## Target mean nearest-neighbour distance for TaNbN2 (Pm): search over the share of N replaced by C

Calculations with PBE in VASP are used to find at which share of N replaced by C the mean nearest-neighbour distance of TaNbN2 (Pm) comes to 2.1069 Å, within 0.0060 Å. The available settings are 0, 16.7, 66.7, 83.3 and 100 %. No other settings can be run.

At 0 %, the first run gives 2.0883 Å. The starting setting was at the edge of the range, and its value is too low. So the search can only move one way. Next is 16.7 %, with a result of 2.0921 Å. A straight line through the last two runs reaches the target at about 82 %. The nearest available setting is 83.3 %. It gives 2.1429 Å. The target lies between the results at 16.7 % and 83.3 %. The next run is at 66.7 %, between the two. It gives 2.1243 Å. No available setting meets the target. The results for the neighbouring settings 16.7 % and 66.7 % bracket 2.1069 Å, but both lie outside the tolerance. 16.7 % comes closest, at 2.0921 Å. Between the two, a straight line gives about 40 %.

Runs, in the order they were made:

| share replaced (%) | mean nearest-neighbour distance (Å) |
|---|---|
| 0 | 2.0883 |
| 16.7 | 2.0921 |
| 83.3 | 2.1429 |
| 66.7 | 2.1243 |